The aim is to identify one of 14 crystals of space group P3m1 with a minimum direct gap of 3.09 eV, accurate to 0.20 eV, and B3LYP calculations in VASP 6.6.1 are carried out candidate by candidate. The structures had been optimised beforehand with PBE, a different method from that of the present calculations.

Listed below is the known mean atomic mass of each candidate crystal.

```
candidate,mean atomic mass (u)
In3As2P,87.5
In8Sb3As3P2,98.2
Zn2TeSe,84.3
CdHgS2,94.3
Zn3TeSeS,72.5
Al2GaInN4,36.8
LuScO3,53.6
YScO3,36.4
Al8Sb3As3P2,54.2
ScAl2GaN4,28.1
GaIn5N6,60.7
Y2Sc3AlN6,35.3
Ga8Sb3As3P2,75.6
ZnPbS2,84.2
```

Among crystals of space group P3m1, earlier results indicate that a higher mean atomic mass mostly goes together with a smaller minimum direct gap, which served as a guide in selecting the next candidate.

Beginning with Al8Sb3As3P2, one obtains a minimum direct gap of 1.29 eV. The value lies below the target, which points to a candidate whose mean atomic mass is lower. For ScAl2GaN4, with 28.1 u, the result is 4.49 eV. Joining the last two results by a straight line suggests a mean atomic mass near 39.5 u. The nearest remaining candidate is Al2GaInN4, with 36.8 u, for which the result is 2.63 eV. A straight line through the last two results puts the target at a mean atomic mass of about 34.6 u. Of the remaining candidates, Y2Sc3AlN6 comes nearest with 35.3 u, and it gives 3.20 eV. This crystal is therefore the one that was sought, and the search ended there.